This search aimed to find, among 16 crystals of space group P-4m2, one whose mean nearest-neighbour distance came within 0.0100 Å of 2.4728 Å. Each candidate was calculated in turn with vdW-DF-cx using VASP 6.6.1. For all candidates, the mean atomic mass had already been established. It is listed below.

| candidate | mean atomic mass (u) |
|---|---|
| Co3Ni3CuPt | 76.44 |
| HgPbTe2 | 165.75 |
| Fe2Co3Ni3 | 58.07 |
| MnFe2Co2Ni7 | 57.95 |
| Zn2PbP2 | 79.98 |
| FeCo3Ni3Pt | 75.48 |
| MnCo3Ni3Pt | 75.36 |
| Ge3C | 57.48 |
| HgPbSe2 | 141.43 |
| CrFe2Co2Ni7 | 57.70 |
| Fe2Co2Ni7Cu | 58.66 |
| HgPbS2 | 117.98 |
| Mg2PbP2 | 63.55 |
| Hg2PbP2 | 134.07 |
| Cd2PbP2 | 98.79 |
| HgCdSe2 | 117.74 |

Earlier results for crystals of space group P-4m2 showed that those with a higher mean atomic mass mostly had a larger mean nearest-neighbour distance, and this guided the choice of candidates.

First, Cd2PbP2 was calculated, with a result of 2.7885 Å. As the result lay above the target, Ge3C was taken next for its lower mean atomic mass of 57.48 u, and it gave 2.1658 Å. Based on a linear estimate from the last two results, the target corresponded to a mean atomic mass of about 77.85 u. Next came Co3Ni3CuPt, the nearest remaining candidate (76.44 u), which gave 2.4783 Å. The calculation for Co3Ni3CuPt gave 2.4783 Å, which met the target of 2.4728 Å after three runs.